What pressure puts the minimum direct gap of GaN (wurtzite) at 2.445 eV? Within 0.020 eV is good enough. We try settings one by one with PBE in Elk. Before these runs, the structures had already been relaxed, using PBEsol. We can't pick any setting we like. We can run at 0, 4, 8 and 16 GPa, and only there.

At 8 GPa, the result is 2.214 eV. That's our starting point. That's too low. One run doesn't tell us which way to go. So we try 0 GPa next. It gives 1.954 eV. Put a straight line through those two points. The target sits at roughly 15.1 GPa. We run 16 GPa, the nearest setting, and get 2.436 eV. Close enough to 2.445 eV. We can stop.